Finding the right strain along [010] under uniaxial stress for a chosen volume per atom in GaIn3Se4 (Cm)

The question here is which strain along [010] under uniaxial stress brings the volume per atom of GaIn3Se4 (Cm) to 28.93 Å³, within 0.02 Å³. We answer it with r2SCAN+D3(BJ)-ATM calculations in the unnamed plane-wave code. The choice is limited to the settings that can actually be calculated, namely 0, +1.2, +2.4 and +3.6 %.

At 0 %, the first calculation comes out at 28.50 Å³.

Physics gives a clear hint here, since stretching a crystal usually gives it more volume. As the value so far is too low, the next step is +1.2 %, which yields 28.65 Å³.

The linear estimate from the last two runs is about +3.4 %. The nearest setting to that is +3.6 %, and the run there gives 28.92 Å³.

With this result inside the tolerance, the search is complete after three runs.

The following table gathers the runs from start to finish, in the order they were made.

| strain (%) | volume per atom (Å³) |
|---|---|
| 0 | 28.50 |
| 1.2 | 28.65 |
| 3.6 | 28.92 |